The 11 crystals that contain barium are searched for a band gap of 8.42 eV, within 0.20 eV, by calculating one candidate at a time with HSE06@PBE in GPAW 26.7.0. Geometries come from a prior relaxation with PBEsol.

The candidates, with their known mean atomic mass:

| candidate | mean atomic mass (u) |
|---|---|
| Ba2MgSO6 (Fm-3m) | 43 |
| BaIF (P4/nmm) | 94 |
| BaS2 (I4/mmm) | 67 |
| Ba3SrCl8 (Pm-3m) | 65 |
| BaCaZr2O6 (Imm2) | 46 |
| BaSrZrSnO6 (P4/nmm) | 53 |
| BaMgS2 (R-3m) | 56 |
| Ba2TaBiSe6 (Fm-3m) | 114 |
| BaPO3 (P2_1/c) | 43 |
| BaS2 (C2/c) | 67 |
| Ba2SiGeF12 (C2/m) | 38 |

For crystals that contain barium, earlier results link a higher mean atomic mass mostly to a smaller band gap. The search uses this to choose candidates.

The first candidate is BaIF, with a band gap of 4.82 eV. Too low, hence a lower mean atomic mass. BaMgS2, at 56 u, gives 2.84 eV. With BaMgS2, the result moves away from the target despite its mean atomic mass. The search proceeds. Since the value is too low, the search moves to a lower mean atomic mass: Ba2SiGeF12 (38 u), giving 8.53 eV. The result is within the tolerance, and this crystal is the one sought.